Among 9 crystals that contain cadmium, one is sought whose effective hole mass equals 1.4 mₑ to within 0.1 mₑ. Candidates are calculated one by one with PBEsol in VASP 6.6.1. Earlier calculations provide the following band gap for the candidates.

```
candidate     structure  band gap (eV)
Mg5Cd3Se8          P222          1.660
CdPb2Cl6          P-31m          2.171
CdAgPO4            Cmcm          0.905
Cd3HgSeS3            Pm          0.356
MgZnCd2Te3Se         P1          1.044
Cd5S4O            I-4m2          0.649
CdHgPbTe2Se          Cm          0.589
Zn5CdW2N8            P1          2.206
Cd10Se9S             Cm          0.503
```

The choice is guided by earlier results for crystals that contain cadmium. In these, a larger band gap mostly accompanies a larger effective hole mass.

Cd5S4O is calculated first and gives an effective hole mass of 0.2 mₑ. The result falls short of the target. The next candidate should have a larger band gap, and Zn5CdW2N8, at 2.206 eV, is chosen. It yields 1.4 mₑ. This crystal fulfils the condition. The search ends after two runs.